# A search over the strain along [001] under uniaxial stress for a target transverse strain of Cu2ZnSnS4 (I-42m)

At which strain along [001] under uniaxial stress does Cu2ZnSnS4 (I-42m) attain a transverse strain of −0.614 % within 0.060 %? I address this question with revPBE+D3(BJ) in VASP. Only the settings -1.6, -0.8, +0.8 and +1.6 % could be computed, so the answer has to be chosen from among them.

I start at −1.6 % and obtain 0.638 %. At this point my result was too high. It is known that a crystal that is stretched in one direction usually shrinks across it, so the next setting I chose was −0.8 %, and it yielded 0.312 %. A linear estimate from the last two points gives about +1.47 %. I therefore run at +1.6 %, the nearest available setting, and get −0.645 %. The result agrees with −0.614 % within the tolerance, which concluded the search. In total I made three runs.